Progress report: searching crystals that contain bismuth for a given band gap

The task is to find, among 15 crystals that contain bismuth, a crystal whose band gap is 1.669 eV to within 0.060 eV. Each candidate is calculated separately using VASP 6.6.1 with r2SCAN+rVV10. Earlier calculations already provide the formation energy of each candidate. I list these values here.

| candidate | structure | formation energy (eV/atom) |
|---|---|---|
| In2BiSb | P4mm | -0.027 |
| NbPb2BiO6 | Pmm2 | -1.856 |
| GaGe2BiSe5 | P3m1 | -0.306 |
| Ge2BiSb3Se8 | Pm | -0.082 |
| InGeBi3Se7 | P3m1 | -0.432 |
| GeBiSb3S7 | P3m1 | -0.322 |
| GeBi4Te7 | P-3m1 | -0.224 |
| Bi3SbTe2Se2S2 | Cm | -0.363 |
| ScGe2BiTe5 | P3m1 | -0.466 |
| Bi2Te2S | R3m | -0.307 |
| Ca2TaBiO6 | Pmm2 | -2.631 |
| Y2Pt2BiSb | R3m | -1.264 |
| GeBi2Sb2Te7 | P3m1 | -0.171 |
| Bi2Se3 | R-3m | -0.444 |
| GeBiSbTe4 | Cm | -0.134 |

Among crystals that contain bismuth, earlier results show that a higher formation energy mostly goes with a smaller band gap. I let this guide which candidate to try. The first candidate is GeBiSb3S7, with a band gap of 0.634 eV. The value is below the target. I therefore chose Y2Pt2BiSb, with its lower formation energy of -1.264 eV/atom, and got 0.000 eV. The rule of thumb failed for Y2Pt2BiSb, whose result moved away from the target. The formation energy alone does not settle it, so the search continues. Since the result is too low, I moved to Ca2TaBiO6, whose formation energy is lower at -2.631 eV/atom. The result is 1.686 eV. This crystal meets the target of 1.669 eV, and I stopped the search here.